Search among crystals that contain aluminium for a target Debye temperature

Candidates are taken from 8 crystals that contain aluminium and calculated one by one with Quantum ESPRESSO 7.5 at the PBEsol level, until one has a Debye temperature within 9 K of 222 K. The table lists the mean nearest-neighbour distance of every candidate, taken from earlier calculations.

```json
[
  {"candidate": "GaAlP2", "structure": "P3m1", "mean nearest-neighbour distance (Å)": 2.3577},
  {"candidate": "AlGa2N3", "structure": "P-3m1", "mean nearest-neighbour distance (Å)": 2.0728},
  {"candidate": "AlIn2N3", "structure": "I-4m2", "mean nearest-neighbour distance (Å)": 2.0346},
  {"candidate": "Al2AsP", "structure": "R3m", "mean nearest-neighbour distance (Å)": 2.3912},
  {"candidate": "Cs2NaAlCl6", "structure": "Fm-3m", "mean nearest-neighbour distance (Å)": 2.6340},
  {"candidate": "AlCl3", "structure": "R-3c", "mean nearest-neighbour distance (Å)": 2.3354},
  {"candidate": "Al4AsP3", "structure": "R3m", "mean nearest-neighbour distance (Å)": 2.3765},
  {"candidate": "Al2GaInO6", "structure": "P-3m1", "mean nearest-neighbour distance (Å)": 1.9151}
]
```

The choice of the next candidate follows a trend seen in earlier results for crystals that contain aluminium: a larger mean nearest-neighbour distance mostly comes with a lower Debye temperature.

Candidate 1: AlCl3, result 424 K.

The value is too high. Cs2NaAlCl6, whose mean nearest-neighbour distance is larger at 2.6340 Å, is calculated next and gives 225 K.

The crystal sought has been found, after two runs.